We run VASP 6.6.1 with PBEsol on TaB2 (P6/mmm) and change the share of Ta replaced by W until the density lands on 12.592 g/cm³, within 0.030 g/cm³. The settings we can actually compute are 0, 33.3, 66.7 and 100 %, and that is the full list.

We start at 100 % and get 13.083 g/cm³. Starting at an end of the range, we get a value that is too high. That leaves one direction to search in. 66.7 % comes next and gives 12.796 g/cm³.

Fitting a straight line to the last two results, we land at roughly 43 %. The closest setting is 33.3 %, and there we get 12.590 g/cm³. We now hit 12.592 g/cm³ within the tolerance, which finishes the search after three runs.